At which biaxial strain in the (001) plane does the density of MgZn2 (C2/c) come to 5.185 g/cm³? The tolerance is 0.005 g/cm³. Runs are done with r2SCAN in VASP. The available settings are 0, +0.5, +1 and +1.5 %. No others can be run.

Run 1, at 0 %: 5.279 g/cm³.

The result is too high. From physics, stretching a crystal usually lowers its density. That points to +0.5 % as the next setting. +0.5 % gives 5.247 g/cm³.

A straight line through the last two runs reaches the target at about +1.47 %. The nearest available setting is +1.5 %. It gives 5.185 g/cm³.

This is within the tolerance. The search ends here.